Determination of the pressure that yields a prescribed minimum direct gap in SrS (rock salt)

The aim is a minimum direct gap of 4.43 eV for SrS (rock salt), with a tolerance of 0.02 eV. The required pressure is located by a series of G0W0@LDA calculations in ABINIT 10.8.3. Prior to these calculations, the structures were relaxed with PBEsol. The settings considered here are restricted to 0, 2, 4, 6 and 8 GPa.

The first run, at 8 GPa, yields 4.20 eV. The first calculation used the setting at one end of the range and gave a value below the target. The search was accordingly restricted to the remaining side, where 4 GPa yielded 4.37 eV. From a straight line through the two most recent results, the target is expected at about 2.6 GPa. The run is made at 2 GPa, the nearest available setting, and gives 4.46 eV. No setting was found that meets the target. The results for 2 GPa and 4 GPa, which are adjacent, enclose 4.43 eV, yet both lie outside the tolerance. The nearest value, 4.46 eV, is obtained with 2 GPa, and a straight line between the two results reaches the target at roughly 2.7 GPa.